**Finding the biaxial strain in the (10-10) plane that gives AlH3 (R-3c) a chosen Poisson's ratio**

We want the biaxial strain in the (10-10) plane that brings the Poisson's ratio of AlH3 (R-3c) to 0.02. A deviation of up to 0.01 is accepted. The runs use PBEsol, in Quantum ESPRESSO. Calculations can be run at -1, 0, +1 and +2 %, and at no other setting.

The first run is at +1 %. It gives 0.05.
The result lies above the target, and one run gives no direction. So we also run at +2 %, which gives 0.03.
The result falls within the tolerance. No further runs are needed.